One candidate at a time, PET-OMat-S calculations in UPET give the elastic constant C11 of 16 crystals with the antifluorite structure, until one reaches 114 GPa within 7 GPa.

For each candidate, the volume per atom is already known from earlier calculations:

```
candidate,volume per atom (Å³)
Cs2S,46.47
Pd2Si,15.65
Al2Mo,18.69
In2Pt,22.54
Ti2Ni,16.64
Cd2Pb,30.72
Al2Pt,17.63
Ga2Au,19.83
Ag2Pb,25.53
Zn2Pt,17.82
Ru2P,14.18
Zn2Ge,18.46
In2Si,26.02
Al2Au,18.45
Rb2S,40.10
In2Au,24.47
```

The choice of candidate follows a trend from earlier results for crystals with the antifluorite structure: where the volume per atom is larger, the elastic constant C11 is mostly lower.

1. The search starts with Pd2Si, which gives 195 GPa.
2. Since the value is above the target, a crystal with a larger volume per atom is chosen next. This is In2Pt, at 22.54 Å³, and it gives 113 GPa.

With this value inside the tolerance, the crystal is the one sought, and the workflow finishes after two runs.